Which of the crystals that contain nitrogen has the wanted effective hole mass

We look for a crystal among 10 crystals that contain nitrogen with an effective hole mass of 0.28 mₑ. A result within 0.04 mₑ counts. Each candidate is calculated on its own with rev-vdW-DF2 in VASP. The relaxation of the structures was done beforehand, with PBEsol. The table below lists the band gap of each candidate. These values come from earlier calculations.

```
candidate   structure  band gap (eV)
ScInN2           Pmmn          1.764
GaInC3N6          R3c          2.046
ScIn5N6            Cm          0.469
Si3Ge3N8           Pm          3.132
ScInN2            R3m          1.302
Ca6AsPN2       Pmn2_1          0.986
Ca12As3PN4         Pm          0.880
Ca12AsP3N4         Pm          1.059
InAlN2            R3m          0.862
Al2GaN3        I4/mmm          2.551
```

Among crystals that contain nitrogen, a larger band gap mostly goes with a larger effective hole mass. This is known from earlier results. It guided my choice.

The search begins with Si3Ge3N8. Its effective hole mass is 1.25 mₑ. Since the result is too high, we look for a smaller band gap. ScInN2 (Pmmn) has 1.764 eV. Its result is 0.58 mₑ. Fitting a straight line to the last two results, we expect the target at a band gap of about 1.151 eV. The best match left is Ca12AsP3N4, with 1.059 eV. This gives 0.40 mₑ. A straight line through the last two results puts the target at a band gap of about 0.589 eV. Of the crystals left, ScIn5N6 comes closest, at 0.469 eV. It gives 0.25 mₑ. This is within the tolerance. So this crystal is the one, found after four runs.